For ZrAl3 (I4/mmm), the thickness of a film with (100) faces that gives a mean nearest-neighbour distance of 2.798 Å within 0.001 Å is determined with PET-OMAD-S, using UPET. Calculations can be carried out at 4, 6, 8 and 10 Å and at no other settings.

A first run is made at 4 Å and gives 2.748 Å. 6 Å was chosen next and gave 2.793 Å. It was selected because the first run, made at an extreme setting, gave a value that was too low, which leaves only the settings on one side. The change was in the right direction but too small. A further step to 10 Å is made and gives 2.801 Å. The target is enclosed by the runs at 6 Å and 10 Å, so 8 Å is calculated next and gives 2.798 Å. The tolerance is met, and the search is concluded after four runs.

All runs described above are listed below in the order in which they were made.

```
thickness (Å)  mean nearest-neighbour distance (Å)
4                                            2.748
6                                            2.793
10                                           2.801
8                                            2.798
```